The question was at which strain along [010] under uniaxial stress the transverse strain of Lu2ScAlO6 (C2/m) reaches 0.687 %, within 0.070 %. I answered it with MACE-MPA-0 calculations in MACE 0.3.16. Runs are possible at -3, -1.5, +1.5 and +3 % and at no setting in between.

At -1.5 %, the first result was 0.331 %.

With the current value too low, and given that a crystal that is stretched in one direction usually shrinks across it, the sensible next step was -3 %. It produced 0.674 %. Since that falls inside the tolerance, no further runs were needed. In total it took two runs.